### Matching a wanted bulk modulus within crystals of space group P4/nmm

This section looks for a bulk modulus of 69 GPa, within 6 GPa, among 10 crystals of space group P4/nmm. We compute the bulk modulus of each candidate separately, with MACE-MPA-0 in MACE 0.3.16. The mean nearest-neighbour distance of each candidate is known from earlier calculations. The values are listed below.

```
candidate,mean nearest-neighbour distance (Å)
Li2CeP2,2.500
In2SeS,2.828
Ta2Ni3,2.597
BaSrTiNbO6,2.172
CoAg,2.577
CaZr2Pb2,3.098
HfTiC2,2.184
Cu2Ag3,2.717
TiVN,2.002
VMnP,2.375
```

For crystals of space group P4/nmm, a larger mean nearest-neighbour distance mostly goes with a lower bulk modulus. The search uses this trend to pick candidates.

BaSrTiNbO6 is calculated first. It gives 164 GPa. This is too high. So a crystal with a larger mean nearest-neighbour distance is next: Cu2Ag3, with a mean nearest-neighbour distance of 2.717 Å. It gives 93 GPa. The last two results suggest, on a straight line, a mean nearest-neighbour distance of about 2.901 Å. So In2SeS comes next, with 2.828 Å. It gives 26 GPa. The search ended without a match. The results so far and the search rule place the wanted crystal at a mean nearest-neighbour distance between 2.717 Å and 2.828 Å. No untried candidate falls in that range. The closest result was that of Cu2Ag3, at 93 GPa.